The aim is to find the biaxial strain in the (0001) plane at which the mean nearest-neighbour distance of SiGe2Sn (R3m) reaches 2.4573 Å, within 0.0010 Å. This is determined by calculations with LDA in CP2K 2026.2. No settings other than -0.8, 0, +0.8 and +1.6 % are accessible to calculation.

The initial run is made at 0 % and gives 2.4441 Å. At this stage the result was too low. It is known that stretching a crystal usually moves its atoms apart. Accordingly, the search moved to +0.8 %, where the calculated value was 2.4509 Å. A linear estimate from the last two runs places the target near +1.55 %. The closest available setting is +1.6 %, which gives 2.4578 Å. As this is within the tolerance of the target value, no further runs were made. The search required three runs.